The question is which pressure brings the lattice parameter a of Al4In2Sb3N3 (P3m1) to 3.193 Å, within 0.003 Å. Each run uses r2SCAN+rVV10 in VASP. Available settings for runs: 0, 2, 4 and 6 GPa, and none in between.

The first run, at 0 GPa, gives 3.216 Å. Because pressure usually shortens the lattice parameters, a value that is too high points to 2 GPa. That setting gives 3.193 Å. The result lies within tolerance, and the search is complete after two runs.